Candidates for a given effective hole mass among crystals of space group P-3m1 that contain sulfur

The question addressed is which of 10 crystals of space group P-3m1 that contain sulfur has an effective hole mass of 0.57 mₑ, within 0.04 mₑ. The effective hole mass is calculated one candidate at a time with PBE+D3(BJ) in the unnamed plane-wave code. For each candidate, the band gap has been determined in earlier calculations. These values are collected in the table below.

```
candidate    band gap (eV)
Lu2SeS2               1.49
Sc2SeS2               1.12
Zr3Hf4TiS16           0.41
Al2SeS2               0.47
In2SeS                0.56
PtSnS4                0.57
Sn3Se2S4              0.52
Hf2Se3S               0.34
Y2SeS2                1.49
ZrSn3S8               0.51
```

In choosing candidates, use is made of earlier results for crystals of space group P-3m1 that contain sulfur, in which a larger effective hole mass was mostly found where the band gap was larger. A first calculation was made for Al2SeS2, giving 0.63 mₑ. That is too high, so the next candidate should have a smaller band gap: Zr3Hf4TiS16, with a band gap of 0.41 eV. It gives 0.61 mₑ. The result matches the target, 0.57 mₑ, and this crystal is accepted. The search is completed after two runs.